Calculations with r2SCAN in the unnamed plane-wave code are used to search 13 crystals of space group Immm for one whose maximum atomic spin moment comes to 1.6 μB, allowing a deviation of 0.1 μB, with one candidate calculated at a time.

As a starting point, the table below collects the volume per atom of each candidate, as obtained in earlier calculations.

<table>
<tr><th>candidate</th><th>volume per atom (Å³)</th></tr>
<tr><td>Li2CuO2</td><td>9.687</td></tr>
<tr><td>NbVIr2O8</td><td>10.794</td></tr>
<tr><td>V3GeS8</td><td>18.552</td></tr>
<tr><td>Ti2CrN3</td><td>9.300</td></tr>
<tr><td>Ti3WO8</td><td>10.682</td></tr>
<tr><td>Ti2NbVO8</td><td>10.708</td></tr>
<tr><td>CsFeS2</td><td>29.626</td></tr>
<tr><td>BaSrCo6O8</td><td>13.787</td></tr>
<tr><td>BaY2NiO5</td><td>13.649</td></tr>
<tr><td>Mg2NiO3</td><td>9.180</td></tr>
<tr><td>In5Fe6Pb</td><td>18.799</td></tr>
<tr><td>Sr2FeO3</td><td>14.957</td></tr>
<tr><td>Ir3WO8</td><td>10.859</td></tr>
</table>

Earlier results for crystals of space group Immm show that those with a larger volume per atom mostly have a larger maximum atomic spin moment, and this trend guides the choice of candidates. The search begins with Sr2FeO3, whose maximum atomic spin moment comes out as 3.5 μB. With the value too high, the next choice is Mg2NiO3, which has a smaller volume per atom of 9.180 Å³ and gives 1.6 μB. It follows that this is the crystal being looked for, found after two runs.